The task: find the biaxial strain in the (0001) plane at which ScGa2InO6 (R3) has a density of 6.237 g/cm³, to within 0.010 g/cm³. We compute with PBEsol in the unnamed plane-wave code. Runs are possible at -3, -2, -1 and 0 %, and at no other setting.

We start at 0 % and obtain 6.030 g/cm³. We know that stretching a crystal usually lowers its density. With the current value too low, this points to -2 %, which yields 6.167 g/cm³.

Through the last two results, a straight line hits the target near -3.0 %. At -3 %, the nearest setting we can use, we get 6.238 g/cm³. That is close enough to the target 6.237 g/cm³, and the search ends. It takes three runs in total.